Looking among films with (100) faces for a given minimum direct gap

Aim: find which of 9 films with (100) faces reaches a minimum direct gap of 1.0 eV, give or take 0.1 eV. Method r2SCAN, program unnamed, one crystal at a time. Earlier calculations give the following mean nearest-neighbour distance for the candidates:

| candidate | crystal structure | film | mean nearest-neighbour distance (Å) |
|---|---|---|---|
| CsRbO2(100) | Imm2 | 10.5 Å | 2.16 |
| GaInO3(100) | C2/m | 19.1 Å | 1.90 |
| ThHfSi2O8(100) | I-4m2 | 3.4 Å | 1.71 |
| Ga5Sb3As2(100) | Imm2 | 6.3 Å | 2.53 |
| SrS3(100) | Aea2 | 13.5 Å | 2.30 |
| Ba2Cu2O3(100) | C2/m | 12.9 Å | 1.98 |
| Zr5Ti5Se2O18(100) | – | 10 Å, Se at the surface | 1.97 |
| Mg2Zn2HgSe5(100) | I-4m2 | 8.3 Å | 2.47 |
| YAl2N3(100) | P2_1/m | 11.1 Å | 1.95 |

In earlier results for films with (100) faces, mean nearest-neighbour distances and minimum direct gaps mostly move in opposite directions, a larger mean nearest-neighbour distance with a smaller minimum direct gap. That guides which candidate I try.

First candidate: YAl2N3(100). Its minimum direct gap comes out as 0.4 eV. Since the value is too low, I pick ThHfSi2O8(100), whose mean nearest-neighbour distance is smaller at 1.71 Å. Result: 4.3 eV. Taking the last two results as a straight line, the target lies at a mean nearest-neighbour distance near 1.91 Å, so I calculate GaInO3(100) (1.90 Å) next: 2.5 eV. No match found. I made three runs in total. The data so far and the search rule suggest the crystal should have a mean nearest-neighbour distance from 1.90 Å to 1.95 Å, but every candidate left untried falls outside that range. The closest was YAl2N3(100) (0.4 eV).